We look for the biaxial strain in the (0001) plane that brings the volume per atom of SiC (P6_3mc) to 10.251 Å³, within 0.020 Å³, calculating each setting with PBEsol in VASP 6.6.1. Only the settings -1, -0.5, 0, +0.5 and +1 % are available, so the search is limited to these values.

First setting: 0 %. Result: 10.351 Å³. The current value is too high. From physics, stretching a crystal usually gives it more volume. That points us to -0.5 %, and the run gives 10.258 Å³. The value lies within the tolerance of the target, so no further runs are needed.